## Search over biaxial strain in the (0001) plane for a set band gap of Sc2GaInO6 (P-3m1)

The question is which biaxial strain in the (0001) plane brings the band gap of Sc2GaInO6 (P-3m1) to 2.603 eV, within 0.030 eV. Calculations with r2SCAN in VASP answer it. The geometries are PBEsol-relaxed. The set of possible settings is limited to -2, -1, 0, +1 and +2 %.

Starting at 0 % yields 2.747 eV.

The value is too high, and one run gives no direction. So the next run is at +2 %. It gives 2.423 eV.

The linear estimate from the last two runs is about +0.9 %. The closest setting on offer is +1 %. The result is 2.583 eV.

This is close enough to 2.603 eV. The search is complete.